## Finding the shear strain between [11-20] and [1-100] at which MgTe (wurtzite) reaches a target minimum direct gap

I looked for the shear strain between [11-20] and [1-100] that brings the minimum direct gap of MgTe (wurtzite) to 5.32 eV, within 0.01 eV, using mTASK in VASP 6.6.1 and trying one setting after another. The crystal structures themselves had been relaxed beforehand with r2SCAN. The settings open to us are 0, +1.5, +3 and +4.5 %, and no other values can be run.

The first run, at 0 %, gave 5.39 eV. Since the starting run sat at the extreme end of the range and its result was already too high, the search could only move the other way. I tried +1.5 % next and got 5.36 eV.

A linear estimate from the last two runs gives roughly +3.5 %, and since +3 % is the nearest available setting, I ran that and obtained 5.32 eV. Since this lies within the tolerance, the search was complete after three runs.